Here the question is which crystal among 13 crystals that contain titanium reaches an effective electron mass of 2.157 mₑ, within 0.060 mₑ. We calculate the effective electron mass candidate by candidate with PBE in GPAW.

The following table shows the minimum direct gap for each candidate, as obtained in earlier calculations.

\begin{tabular}{lr}
\hline
candidate & minimum direct gap (eV) \\
\hline
BaTi2SnO6 (Amm2) & 2.3 \\
HfTiO4 (Pnc2) & 3.1 \\
TiSnPb2O6 (R3m) & 2.6 \\
PbTiO3 (Amm2) & 2.6 \\
TiSiO4 (P321) & 3.6 \\
TiGe3O8 (Cmmm) & 0.3 \\
ZrTi2GeO8 (Imm2) & 1.5 \\
TiPtGe (half-Heusler) & 1.7 \\
ZrHfTi2Se8 (Pm) & 0.3 \\
CaTiO3 (Amm2) & 3.0 \\
TiSi5N8 (R-3m) & 0.9 \\
ZrTi2Pb3O9 (P4mm) & 2.8 \\
Ca2ZrTiO6 (Amm2) & 3.3 \\
\hline
\end{tabular}

Earlier results for crystals that contain titanium show that those with a larger minimum direct gap mostly have a larger effective electron mass, and we use this to guide the choice of candidates.

We start with TiPtGe, whose effective electron mass comes out as 0.559 mₑ. That falls short of the target, so we move to Ca2ZrTiO6, which has a larger minimum direct gap of 3.3 eV. The calculation gives 1.011 mₑ. Since we are below the target, the next candidate should have a larger minimum direct gap. We choose TiSiO4, whose minimum direct gap is 3.6 eV, and get 2.181 mₑ. The search among the crystals is complete, since this one meets the target of 2.157 mₑ.